The question was which of 13 crystals that contain magnesium reaches a band gap of 0.8 eV within 0.2 eV, and we answered it by calculating one candidate at a time with r2SCAN in VASP. Each structure was first relaxed with PBE, and these calculations started from the result.

The table gives the known mean atomic mass of every candidate.

```
candidate           mean atomic mass (u)
MgRh2O4 (spinel)                    42.0
Mg3Ag (Immm)                        45.2
MgZnF4 (P-42_1m)                    27.6
MgTiO3 (R-3)                        24.0
MgZn (R-3m)                         44.8
Mg3SnPb2Se3S3 (Cm)                  78.3
MgZnSn2O6 (R3)                      42.3
Mg4Al6SO12 (I-43m)                  21.0
MgZn3O4 (Pm)                        35.6
MgCdO2 (P4/mmm)                     42.2
MgHgF4 (Cmmm)                       50.1
MgGa2As2 (R-3m)                     62.7
Mg2Sb3 (P-3m1)                      82.8
```

Among crystals that contain magnesium, a higher mean atomic mass has mostly gone with a smaller band gap in earlier results, and this guides which candidate to try.

We started with Mg3Ag, which gives 0.0 eV. Since the result is too low, we chose MgZn3O4, whose mean atomic mass is lower at 35.6 u, and obtained 1.7 eV. The last two results, taken on a straight line, call for a mean atomic mass near 40.7 u, and the best match remaining, MgRh2O4 with 42.0 u, gives 1.5 eV. The result exceeds the target, so the next choice was MgZn, with its higher mean atomic mass of 44.8 u. It gives 0.0 eV. This is too low, so we turned to a crystal with a lower mean atomic mass: MgCdO2, whose mean atomic mass is 42.2 u, gives 0.9 eV. That is close enough to the target, 0.8 eV, and the search ends with this crystal after five runs.